# Tuning the density of Al2Ga6TeSe7 (P3m1) by biaxial strain in the (10-10) plane

To find the biaxial strain in the (10-10) plane at which the density of Al2Ga6TeSe7 (P3m1) comes to 4.77 g/cm³ within 0.01 g/cm³, we ran r2SCAN+D3(BJ) calculations in VASP. Calculations could be set up at -1, -0.5, 0, +0.5 and +1 % and at no other settings.

Starting at 0 %, we obtained 4.73 g/cm³. Because stretching a crystal usually lowers its density and the last result was too low, the next setting followed directly: −1 %. Its run gave 4.81 g/cm³.

A straight line through the last two runs reached the target at about −0.50 %. The nearest available setting was −0.5 %, which gave 4.77 g/cm³. This was within the tolerance, so the search ended after three runs.